The question addressed here is what share of Ga replaced by In gives GaCuO2 (R-3m) a mean nearest-neighbour distance of 1.924 Å, allowing a deviation of 0.002 Å. It is answered by calculations with WC in SIESTA. Results can be obtained at 0, 33.3, 66.7 and 100 %, but not at intermediate or further settings.

At 66.7 %, the initial calculation yields 1.912 Å. A second run at 33.3 % is needed to find the direction, since the value so far is too low. It returns 1.900 Å. Since the last change was in the wrong direction, 100 % is tried instead and yields 1.924 Å. This result is close enough to the target, within the stated tolerance, and the search ends at this point.